### WS2 (P6_3/mmc): density against pressure

Search for the pressure that brings the density of WS2 (P6_3/mmc) to 8.025 g/cm³, within 0.020 g/cm³, using PBE+D3(BJ) calculations in GPAW. We are restricted to 0, 1, 2 and 3 GPa. Any other setting cannot be run.

The first calculation, at 0 GPa, comes out at 7.888 g/cm³.

As the value is too low and pressure raises the density, the search moves to 2 GPa. This gives 8.149 g/cm³.

The last two runs, joined by a straight line, meet the target at roughly 1.0 GPa. Using 1 GPa, the nearest available, gives 8.029 g/cm³.

That meets the target of 8.025 g/cm³ within tolerance. No further runs needed.